Using r2SCAN+D4 in VASP 6.6.1, we look for the biaxial strain in the (001) plane at which LaAlO3 (cubic perovskite) has a density of 6.465 g/cm³, give or take 0.010 g/cm³. In this workflow the setting can take the values -0.8, 0, +0.8 and +1.6 % and nothing in between.

We start at 0 % and obtain 6.605 g/cm³.

The current value is too high. Since stretching a crystal usually lowers its density, the next setting has to lie on the side that corrects this, which is +1.6 %. It gives 6.471 g/cm³. Since this is close enough to 6.465 g/cm³, within the tolerance, no further runs are needed. The search took two runs in total.